We look for a crystal with an elastic constant C12 of 122 GPa, give or take 5 GPa, among 14 crystals of space group P-3m1. The calculations use PET-OMAD-S in UPET and are done for one candidate at a time. From earlier calculations we already know the mean nearest-neighbour distance of every candidate. These values are collected in the following table.

| candidate | mean nearest-neighbour distance (Å) |
|---|---|
| CaSn2Sb2 | 3.0530 |
| Cs2AlCuCl6 | 2.5976 |
| CrW2O9 | 1.8432 |
| CaAl2C2 | 2.1774 |
| Hf2TaC2N | 2.2466 |
| CaZn2P2 | 2.5043 |
| Sr2TiNbSe6 | 2.7219 |
| SnPb2Se3 | 3.0125 |
| Al2CuPd | 2.5048 |
| CaPb2Bi2 | 3.2347 |
| HfW2Mo3N6 | 2.1655 |
| BaPb2As2 | 2.9497 |
| CaMg2Sb2 | 2.9136 |
| Hf3CN2 | 2.2465 |

Since earlier results for crystals of space group P-3m1 show the elastic constant C12 mostly falling as the mean nearest-neighbour distance rises, we choose candidates with this in mind.

1. Our first choice is CaMg2Sb2, which gives 27 GPa.
2. Too low. We therefore choose Hf2TaC2N, whose mean nearest-neighbour distance is smaller (2.2466 Å), and find 142 GPa.
3. We are above the target, so we move to Al2CuPd, with a larger mean nearest-neighbour distance of 2.5048 Å. Its result is 124 GPa.

This is the crystal we were looking for, so the search ends after three runs.